Which of 10 crystals that contain vanadium has a formation energy of -0.630 eV/atom, within 0.100 eV/atom? We calculate the formation energy one candidate at a time with PBE in the unnamed plane-wave code. Known values of the mean nearest-neighbour distance, taken from earlier calculations, are given for all candidates in the table.

<table>
<tr><th>candidate</th><th>mean nearest-neighbour distance (Å)</th></tr>
<tr><td>TaVO5 (C2/m)</td><td>1.808</td></tr>
<tr><td>Mg2ZrVS6 (R3)</td><td>2.445</td></tr>
<tr><td>VNiAg (Imm2)</td><td>2.583</td></tr>
<tr><td>Na3VO4 (I-42m)</td><td>1.955</td></tr>
<tr><td>V5O12 (C2)</td><td>1.701</td></tr>
<tr><td>Sc2V2SiGe (P4mm)</td><td>2.632</td></tr>
<tr><td>HfTi4V2N7 (R3m)</td><td>2.114</td></tr>
<tr><td>TaV2B6 (R-3m)</td><td>1.943</td></tr>
<tr><td>TiV (Cmmm)</td><td>2.696</td></tr>
<tr><td>ZrTiV2Si4 (Pmm2)</td><td>2.531</td></tr>
</table>

The choice is guided by earlier results for crystals that contain vanadium: where the mean nearest-neighbour distance is larger, the formation energy is mostly higher as well.

We start with V5O12, which gives -2.285 eV/atom. With the result too low, we turn to Mg2ZrVS6, which has a larger mean nearest-neighbour distance (2.445 Å). Result: -1.195 eV/atom. Since the result falls short, the next pick has a larger mean nearest-neighbour distance: Sc2V2SiGe at 2.632 Å, yielding -0.629 eV/atom. Here the search ends, since this is the crystal that was looked for.